# Selecting a crystal by shear modulus from crystals that contain oxygen

Candidates come from a set of 11 crystals that contain oxygen, and PET-OMat-S calculations in UPET give the shear modulus of each in turn until one reaches 37.0 GPa, within 3.0 GPa.

Earlier calculations give the volume per atom of each candidate, as listed below.

| candidate | structure | volume per atom (Å³) |
|---|---|---|
| GaBO3 | R-3c | 8.9 |
| NbVO4 | Imm2 | 19.0 |
| Zn4CdO5 | I-4m2 | 13.2 |
| BaHfTi2O6 | P4/mmm | 12.2 |
| Mg2WGeO6 | R3 | 11.6 |
| IrRu2MoO8 | Cmm2 | 11.0 |
| ZrTi2NbO8 | C222 | 13.0 |
| K2OsMoO6 | P4/mmm | 12.3 |
| Cu2SO | R-3m | 11.8 |
| LaAlFe2O6 | R3 | 11.5 |
| Co3Au3O8 | R32 | 12.5 |

Among crystals that contain oxygen, a larger volume per atom mostly goes with a lower shear modulus, according to earlier results. The search uses this to choose among the candidates.

A calculation on K2OsMoO6 opens the search and returns 105.9 GPa. To bring the result down toward the target, we choose a larger volume per atom: NbVO4 with 19.0 Å³, giving 22.6 GPa. To bring the result up toward the target, we choose a smaller volume per atom: Zn4CdO5 with 13.2 Å³, giving 35.3 GPa. The search therefore ends with this crystal as the one sought.